# Finding a target volume per atom among crystals that contain indium

Among 9 crystals that contain indium, which one has a volume per atom of 16.2 Å³ (within 0.4 Å³)? We compute candidates singly with PBE in VASP.

Each candidate comes with a known mean atomic mass, listed below.

```
candidate     structure  mean atomic mass (u)
Y2InN3             C2/m                  55.8
Sr2In2O5           Ima2                  53.9
ScAlIn2O6        P4/mmm                  39.8
Ga4InAs5           Imm2                  76.8
Pr4Ga6In6Co       Im-3m                 101.8
Mn5In4Pd10Sb       R-3m                  96.0
InAu4Ge           P-6m2                 162.6
GaInAg2Se4         Ama2                  89.5
InCu2Sb          P4/mmm                  90.9
```

Earlier results for crystals that contain indium show that those with a higher mean atomic mass mostly have a larger volume per atom. We use this to guide the choice.

The first candidate is GaInAg2Se4, and its volume per atom comes out as 27.7 Å³. The result exceeds the target. Next comes ScAlIn2O6, whose mean atomic mass is lower at 39.8 u, and it yields 11.9 Å³. A linear estimate from the last two results suggests a mean atomic mass of roughly 53.3 u. The closest remaining candidate is Sr2In2O5 (53.9 u), which yields 16.1 Å³. That matches the target 16.2 Å³ within the tolerance, and the search stops at this crystal after three runs.